We look for the pressure at which the mean nearest-neighbour distance of NaAuBr2 (R-3m) equals 2.933 Å, allowing a tolerance of 0.003 Å. The answer comes from calculations with PET-OMat-S in UPET. The runs were limited to 0, 0.5, 1 and 2 GPa, and any answer has to be chosen from among these settings.

The first run, at 0 GPa, gives 2.948 Å. Because pressure usually brings the atoms closer together, a result that is too high tells us which side to search on. The next run uses 1 GPa and gives 2.922 Å.

A linear estimate from the last two results puts the target near 0.58 GPa. We run the closest available setting, 0.5 GPa, and obtain 2.935 Å. Since this lies within the tolerance, the search is finished.

The complete set of runs described here is given in the table that follows, in chronological order.

```
pressure (GPa)  mean nearest-neighbour distance (Å)
0                                             2.948
1                                             2.922
0.5                                           2.935
```